### Finding the strain along [11-20] under uniaxial stress that gives Ti (hcp) its wanted density of states near the Fermi level

At which strain along [11-20] under uniaxial stress does the density of states near the Fermi level of Ti (hcp) reach 1.104 states/eV per atom, within 0.008 states/eV per atom? Calculations with PBEsol in VASP answer this. The available runs use 0, +1.5, +3 and +4.5 %, and nothing lies in between.

The search begins at +3 %, which gives 1.123 states/eV per atom. We need a second point, because the value is too high and one run does not show the way. At +1.5 % we get 1.081 states/eV per atom. The target of 1.104 states/eV per atom lies between the results for +1.5 % and +3 %, two neighbouring settings, but neither result falls within the tolerance. The closest is +3 %, with 1.123 states/eV per atom. A straight line between the two results reaches the target at about +2.3 %.